The aim is to find which of 10 crystals of space group C2 has an effective electron mass of 0.348 mₑ, to within 0.020 mₑ. The effective electron mass is calculated with GLLB-SC in GPAW, one candidate at a time. The geometries were taken from an earlier relaxation with PBEsol.

Earlier calculations provide the band gap of every candidate, as listed in the following table.

<table>
<tr><th>candidate</th><th>band gap (eV)</th></tr>
<tr><td>AlB2BiO6</td><td>7.08</td></tr>
<tr><td>BiSbSe3</td><td>1.00</td></tr>
<tr><td>SiGeSn2Se4S4</td><td>2.99</td></tr>
<tr><td>ZnHgSnSe2S2</td><td>1.84</td></tr>
<tr><td>GeSeS</td><td>2.94</td></tr>
<tr><td>Zn2Sn2AsP3</td><td>1.28</td></tr>
<tr><td>ZrSi2GeO8</td><td>7.92</td></tr>
<tr><td>BiSbS3</td><td>1.69</td></tr>
<tr><td>Si2SnO6</td><td>6.43</td></tr>
<tr><td>BiSbTe3</td><td>0.35</td></tr>
</table>

Earlier results for crystals of space group C2 show that those with a larger band gap mostly have a larger effective electron mass. This trend, which holds for crystals of space group C2, guides the choice of candidates.

First, ZrSi2GeO8 is calculated, giving an effective electron mass of 0.783 mₑ. Too high, so the search moves to a smaller band gap. SiGeSn2Se4S4, at 2.99 eV, yields 0.348 mₑ. That is within the tolerance: SiGeSn2Se4S4 gives 0.348 mₑ, and two runs were needed in all.